The task is to find the strain along [1-100] under uniaxial stress at which BP (P6_3/mmc) has a uniaxial stress of -3.51 GPa, give or take 0.40 GPa. We use GFN1-xTB in tblite and try one setting after another. Only -1, -0.5, +0.5 and +1 % are available as settings for the runs, and any answer must be chosen from among them.

We begin with a first run at +0.5 %, which gives 1.78 GPa. Since the result so far is too high and since more stretching needs more tensile stress, the sensible next step is -1 %. Running it gives -3.59 GPa. This is close enough to -3.51 GPa to count as a match, so no further runs are needed. In total we made two runs.